Using PBE in CP2K 2026.2, we determine at which biaxial strain in the (0001) plane the maximum zone-centre phonon frequency without LO shift of AlInAs2 (R3m) comes to 337.2 cm⁻¹, within 0.5 cm⁻¹. The data set covers the settings -2.4, -1.2, 0, +1.2 and +2.4 % and no others.

We begin at +2.4 %, where the calculation gives 335.1 cm⁻¹.

Run one used an extreme setting and fell short of the target. With only one direction left to try, 0 % came next and gave 340.0 cm⁻¹.

From the last two runs, a linear estimate places the target at roughly +1.4 %. The next run is at +1.2 %, the closest available setting, and yields 337.4 cm⁻¹.

The value of 337.4 cm⁻¹ at +1.2 % meets the target of 337.2 cm⁻¹, so the search is complete after three runs.